At which share of Nb replaced by V does the density of Nb3Pt (Pm-3n) come to 10.658 g/cm³, within 0.040 g/cm³? I settle this with SevenNet-0 calculations in SevenNet. My calculations are restricted to the settings 0, 16.7, 66.7, 83.3 and 100 %, so I cannot evaluate any value in between.

My first calculation is at 100 %, with a result of 10.322 g/cm³.

Because the starting setting was already at the edge of the range and its result was too low, the search can only move in one direction. I take 66.7 % and obtain 10.641 g/cm³. That meets the target of 10.658 g/cm³ within the tolerance, and the search ends after two runs.